Which biaxial strain in the (0001) plane brings the density of InAlSb2 (P3m1) to 5.14 g/cm³, within 0.01 g/cm³? Calculations with PBEsol, carried out in GPAW, settle this. The settings open to calculation are -1.5, -1, -0.5 and 0 %.

The search starts at 0 %, where the value is 5.07 g/cm³. The value so far is too low. It is known that stretching a crystal usually lowers its density. The next setting is therefore −1 %, on the side this points to. It gives 5.14 g/cm³. This value is close enough to the target of 5.14 g/cm³. No further run is needed.